Runs with r2SCAN in the unnamed plane-wave code search for the pressure that brings the volume per atom of Cu2O (Pn-3m) to 12.65 Å³, within 0.04 Å³. At -2, -1, 0, 0.9, 2.1, 4.5, 15 and 30 GPa a run is possible, and at no other setting.

A first calculation at 15 GPa returns 11.61 Å³. Current value: too low. It is known that pressure lowers the volume per atom. Accordingly, 0 GPa comes next and gives 12.76 Å³. By a linear estimate, the target lies near 1.43 GPa. The next run uses the nearest setting, 0.9 GPa, and returns 12.67 Å³. Close enough to 12.65 Å³. The search stops after three runs.